At which biaxial strain in the (110) plane does the volume per atom of NiAg2Sn (P4/nmm) come to 16.433 Å³, within a tolerance of 0.020 Å³? This is established through calculations with PBEsol using the unnamed plane-wave code. Only the settings 0, +1, +2 and +3 % are accessible to calculation.

A first calculation is carried out at +3 % and returns 16.582 Å³. It is known that stretching a crystal usually gives it more volume. As the value at this stage is too high, the search proceeds to +2 %, which gives 16.420 Å³.

This value lies within the tolerance, and the search concludes. The exact target of 16.433 Å³ would, according to interpolation between the runs, be attained at about +2.08 %.